Search over biaxial strain in the (001) plane for a chosen volume per atom of CaPb3 (Cu3Au type)

This section looks for the biaxial strain in the (001) plane that gives CaPb3 (Cu3Au type) a volume per atom of 29.73 Å³, within 0.03 Å³. All runs use PBEsol in CP2K. Calculations are available only at -3, -2, -1 and 0 %.

The first run is at 0 %. It gives 30.12 Å³. A result that is too high calls for a change of setting. The change is chosen because stretching a crystal usually gives it more volume. -2 % is taken next. It yields 29.72 Å³.

The target of 29.73 Å³ is reached within the tolerance. The search ends after two runs. Interpolation between the runs puts exactly 29.73 Å³ at about -1.95 %.